At which pressure does the transverse speed of sound of BP (zinc blende) reach 7.431 km/s, within 0.004 km/s? We answer this with PBEsol calculations in Quantum ESPRESSO 7.5. The search is limited to the settings 0, 5, 10 and 20 GPa.

Starting at 0 GPa, the calculation gives 7.372 km/s. The first run uses a setting at the end of the available range and gives a value that is too low. Only settings on one side remain, so the next run uses 5 GPa, which gives 7.407 km/s.

The last two runs, joined by a straight line, point to roughly 8.4 GPa. At 10 GPa, the nearest available setting, the result is 7.431 km/s. With the result inside the tolerance around the target of 7.431 km/s, the search finishes after three runs.